Finding the thickness of a film with (110) faces at which HgS (zinc blende) reaches a given band gap

Runs with HSE06 in VASP were made to find the thickness of a film with (110) faces at which HgS (zinc blende) had a band gap of 1.346 eV, within 0.040 eV. Structural relaxation had been done earlier with PBEsol, and those structures were used as input. The workflow allowed runs at 6.2, 10.4, 14.6 and 18.7 Å and at no other settings.

Starting at 6.2 Å, the calculated value was 1.762 eV. A value that was too high came from the first run, which had used the setting at the end of the range. The search therefore continued with 10.4 Å on the only side left, and this run gave 1.370 eV. The tolerance was met at this point, and the search ended.